# Which of the crystals that contain molybdenum has the formation energy we want

Out of 12 crystals that contain molybdenum, we look for one with a formation energy of -0.37 eV/atom, within 0.04 eV/atom, and compute the formation energy one candidate at a time with PBEsol in VASP. The table below collects the volume per atom of each candidate, as earlier calculations give it.

| candidate | structure | volume per atom (Å³) |
|---|---|---|
| NbMoC | P4/nmm | 12.74 |
| ZrVMoSi6 | P2 | 13.98 |
| Mo3Si | Pm-3n | 14.37 |
| WMoTeO9 | P-3m1 | 13.62 |
| Ta2Co9Mo | R3m | 11.36 |
| MoP | I4_1md | 14.18 |
| CoPtMo2Si2 | R-3m | 15.70 |
| NbW2Mo2Si10 | Fmmm | 13.54 |
| Pt3Ir5WMo7 | Pm | 14.68 |
| Nb2MoCN2 | P3m1 | 10.52 |
| NiRuMo6 | Pm-3 | 14.60 |
| Ag2Mo | Immm | 16.06 |

Here the volume per atom helps us. For crystals that contain molybdenum, earlier results show that a larger volume per atom mostly means a higher formation energy, so we pick candidates accordingly.

The first candidate is CoPtMo2Si2, which gives 0.13 eV/atom. Since we're above the target, we try Mo3Si, with its smaller volume per atom of 14.37 Å³. It gives -0.37 eV/atom. Here we find it: this is the crystal we are after.